Which of 9 crystals of space group Immm has a product of resistivity and mean free path of 5.1 ×10⁻¹⁶ Ω m², to within 0.7 ×10⁻¹⁶ Ω m²? Candidates are calculated one after another with PBE in Quantum ESPRESSO 7.5.

Previous calculations give the following values of the volume per atom for the candidates.

```
candidate  volume per atom (Å³)
PtRu2                    14.345
VNi2                     11.452
MgScB4                    9.858
Zr3CN2                   12.452
MgHfB4                    9.849
Zr2TiN3                  11.355
Ni2Pt                    12.613
IrRu2                    14.011
ZrTiB4                    9.482
```

In earlier results for crystals of space group Immm, those with a larger volume per atom have, for the most part, a smaller product of resistivity and mean free path. The selection of candidates takes this into account.

The initial calculation, for MgHfB4, returns 14.4 ×10⁻¹⁶ Ω m². Too high, so Ni2Pt is tried next, with a larger volume per atom of 12.613 Å³. Its result is 5.3 ×10⁻¹⁶ Ω m². The result is within the tolerance, and the search ends with this crystal.